Target: a substitution energy of 3.3 eV, within 0.2 eV, among 14 mercury-doped crystals. Method: MACE-MPA-0 in MACE, one candidate per run.

The distance to the site's neighbours of each candidate is known from earlier calculations and is listed in the table below.

| candidate | crystal structure | defect | mean distance to neighbours (Å) |
|---|---|---|---|
| AlGaCdS4 | P2 | Hg-doped, cell of 28 atoms | 2.596 |
| GaCuSe2 | I-42d | Hg-doped, cell of 32 atoms | 2.676 |
| GaInAsP | P3m1 | Hg-doped, cell of 32 atoms | 2.598 |
| Mg2InPN4 | Pmn2_1 | Hg-doped, cell of 64 atoms | 2.328 |
| La2AlGaO6 | R-3 | Hg-doped, cell of 40 atoms | 2.254 |
| AlInBAs3 | P3m1 | Hg-doped, cell of 24 atoms | 2.597 |
| MgAlB4 | Immm | Hg-doped, cell of 24 atoms | 2.561 |
| Cu2ZnSnSe4 | I-42m | Hg-doped, cell of 32 atoms | 2.685 |
| Al5Mo | R-3c | Hg-doped, cell of 48 atoms | 2.838 |
| AlGa2N3 | P3m1 | Hg-doped, cell of 24 atoms | 2.188 |
| Al2GaN3 | P3m1 | Hg-doped, cell of 48 atoms | 2.180 |
| InTlTe2 | I4/mcm | Hg-doped, cell of 32 atoms | 3.663 |
| Al4As3P | Amm2 | Hg-doped, cell of 64 atoms | 2.629 |
| LiCdC12 | P6/mmm | Hg-doped, cell of 56 atoms | 4.050 |

Among mercury-doped crystals, a larger distance to the site's neighbours has mostly gone together with a lower substitution energy in earlier results. The search uses this as a guide. The first run is for Hg-doped Al4As3P and gives 1.7 eV. The value is too low. We move to a smaller distance to the site's neighbours and take Hg-doped La2AlGaO6 (2.254 Å), which gives 5.9 eV. A straight line through the last two results puts the target at a distance to the site's neighbours of about 2.486 Å. Of the remaining candidates, Hg-doped MgAlB4 comes nearest (2.561 Å), and it gives 3.4 eV. This meets the target: Hg-doped MgAlB4 gives 3.4 eV. In all, three runs were needed.